The question for LaB6 (Pm-3m) is at which pressure its shortest interatomic distance reaches 1.52 Å, within 0.01 Å. I am answering it with PBEsol calculations in the unnamed code. I have set up calculations at -2, 0, 1.8, 4.2, 9, 18, 30 and 60 GPa only. Settings between these values are not possible.

My first calculation was at 0 GPa. The result is 1.65 Å.

The value so far was too high. Since pressure usually brings the atoms closer together, I moved to 1.8 GPa, on the side this points to, and obtained 1.64 Å.

From a straight line through the two most recent points, the target should be near 23.4 GPa. Running at 18 GPa, the closest available setting, gives 1.59 Å.

Fitting a line to the last two runs puts the target at about 40.7 GPa, so I went to 30 GPa as the nearest setting. It gives 1.57 Å.

A straight line through the last two runs reaches the target at about 60.0 GPa. The nearest available setting is 60 GPa, which gives 1.51 Å.

With that, the target of 1.52 Å is met within the tolerance, after five runs in total.